The target is a maximum zone-centre phonon frequency without LO shift of 205 cm⁻¹ within 20 cm⁻¹. Candidates are 11 crystals that contain lead, calculated successively with SevenNet-0 in SevenNet 0.13.0. Each candidate's volume per atom, taken from earlier calculations, is listed in the table.

```
candidate           volume per atom (Å³)
La2ZrPbO6 (R32)                    17.49
Mg3PbF8 (Pm-3m)                    12.17
TiPb2BiO6 (Fm-3m)                  14.51
Cs2SnPbF6 (P4/mmm)                 22.86
GeSn2Pb (Pmm2)                     35.39
SnPb6Te7 (R-3)                     35.06
BaSrSnPbO6 (Pmm2)                  15.26
Ga2PbTe4 (I-4m2)                   32.42
BaSrPb2O6 (Cmmm)                   16.00
Ti2Pb2P3F3 (Pmmm)                  17.60
CdPbSeS (R3m)                      25.20
```

Earlier results for crystals that contain lead show that a larger volume per atom mostly goes with a lower maximum zone-centre phonon frequency without LO shift, which guides the choice.

The first candidate, GeSn2Pb, gives 182 cm⁻¹.

Too low. A smaller volume per atom is needed, so SnPb6Te7 (volume per atom 35.06 Å³) is calculated, giving 98 cm⁻¹.

SnPb6Te7 departs from the expected trend, moving away from the target. Factors beyond the volume per atom matter, and the search continues. Since the value lies below the target, we turn to Ga2PbTe4, whose volume per atom is smaller at 32.42 Å³. It gives 182 cm⁻¹.

This is too low, so a crystal with a smaller volume per atom follows: CdPbSeS (25.20 Å³), giving 207 cm⁻¹.

This crystal meets the target of 205 cm⁻¹, ending the search after four runs.